The question is at which share of Sb replaced by As the lattice parameter c of AlIn3Sb4 (Pmm2) reaches 6.118 Å, within 0.020 Å. Calculations with MACE-MPA-0 in MACE answer it. The set of accessible settings is limited to 0, 37.5, 50, 87.5 and 100 %.

The first setting is 0 %. It yields 6.497 Å. Step one took the extreme setting. The value came out too high. This leaves settings on a single side. 37.5 % is chosen next. The result is 6.336 Å. The last two results define a straight line. It meets the target near 88 %. The next run is at 87.5 %, the nearest available setting, and gives 6.121 Å. This value is within the tolerance around the target of 6.118 Å. The search is complete after three runs.